Finding the pressure that gives NiAu3 (Cu3Au type) a target volume per atom

Here I determine, with PET-OMat-S calculations in UPET, the pressure at which NiAu3 (Cu3Au type) has a volume per atom of 15.37 Å³ within 0.04 Å³. Runs were possible only at 0, 2, 4, 6 and 8 GPa, so the answer is limited to these settings.

Starting at 0 GPa, I get 16.16 Å³. The value so far is too high. Since pressure lowers the volume per atom, I moved to 4 GPa, which gave 15.75 Å³. A linear estimate from the last two runs puts the target near 7.7 GPa, so I run at 8 GPa, the closest available setting. It gives 15.39 Å³. This result is within the tolerance, which ends the search after three runs.